**Which of the point defects in crystals that contain gallium has the maximum gap near the Fermi level we want**

Calculations with r2SCAN in the unnamed code, made one candidate at a time, are used to find which of 11 point defects in crystals that contain gallium reaches a maximum gap near the Fermi level of 1.285 eV, within 0.080 eV.

Here are the candidates alongside their distance to the site's neighbours, as found in earlier calculations.

```
candidate     crystal structure                      defect  mean distance to neighbours (Å)
GaCdSbSe                    R3m                      25% Ag                            2.656
NbGaO4                     P2/c  Mo-doped, cell of 48 atoms                            1.979
AlGa2SbAs2                 P3m1  Cd-doped, cell of 24 atoms                            2.640
AlGaIn2Sb3As                 Cm  Si-doped, cell of 32 atoms                            2.574
Sc2GaIn2N5                   Cm   O-doped, cell of 30 atoms                            2.333
LuGaO3                   P6_3cm  Sn-doped, cell of 30 atoms                            2.254
GaAgO2                   Pna2_1  Pb-doped, cell of 32 atoms                            2.158
AlGa2In3N6                 P3m1  Sn-doped, cell of 36 atoms                            2.103
GaInS2                        –             11.1% Ge, sheet                            2.536
GaN                 zinc blende  Mg-doped, cell of 32 atoms                            2.039
GaIn3P4                    Amm2                      25% Se                            2.665
```

Among point defects in crystals that contain gallium, a larger distance to the site's neighbours has usually gone together with a smaller maximum gap near the Fermi level. That pattern steers the search.

1. For O-doped Sc2GaIn2N5, the first crystal calculated, the maximum gap near the Fermi level is 1.968 eV.
2. Since the value is above the target, a crystal with a larger distance to the site's neighbours comes next. GaInS2 with 11.1% Ge, whose distance to the site's neighbours is 2.536 Å, yields 1.280 eV.

This crystal is the one the search set out to find.